Here we search among 11 crystals that contain niobium for one with a formation energy of -0.97 eV/atom, within 0.10 eV/atom. Each candidate is calculated in turn with PBEsol in GPAW.

The mean atomic mass needs no new calculation. The values for all candidates are these:

```
candidate    structure  mean atomic mass (u)
Ti2Nb2MoN5          Cm                  44.8
ScNbGa2         P4/mmm                  69.3
Ti2Ta2NbIr5     P4/mmm                 151.2
NbWSiC            Pmm2                  79.2
Na2TaNbO6          R3m                  41.6
Nb2AgBiO6         Pmm2                  59.9
TaNb2VO10          P-4                  41.3
Ba2TiNbTe6       P-3m1                 118.1
Ti4TaNbRu6        Amm2                  89.3
TaNbMo2        Heusler                 116.4
NbInS2           P-6m2                  68.0
```

To choose the next candidate, we rely on a trend seen in earlier results for crystals that contain niobium: a higher mean atomic mass mostly comes with a higher formation energy. We start with NbWSiC, which gives -0.11 eV/atom. The result is above the target, so we pick a crystal with a lower mean atomic mass. Ti2Nb2MoN5, at 44.8 u, gives -1.33 eV/atom. From the last two results, a straight line reaches the target at a mean atomic mass of about 55.0 u. We take Nb2AgBiO6 (59.9 u), the nearest remaining candidate, and get -1.88 eV/atom. For Nb2AgBiO6 the result moved the wrong way, against the rule of thumb, which shows that the mean atomic mass does not settle everything. The search continues. To bring the result up, we choose ScNbGa2, whose mean atomic mass is higher at 69.3 u. The calculation gives -0.44 eV/atom. The straight line through the last two results meets the target at a mean atomic mass of about 65.8 u, so NbInS2, with 68.0 u, comes next. It gives -1.00 eV/atom. This crystal meets the target of -0.97 eV/atom within the tolerance, which ends the search after five runs.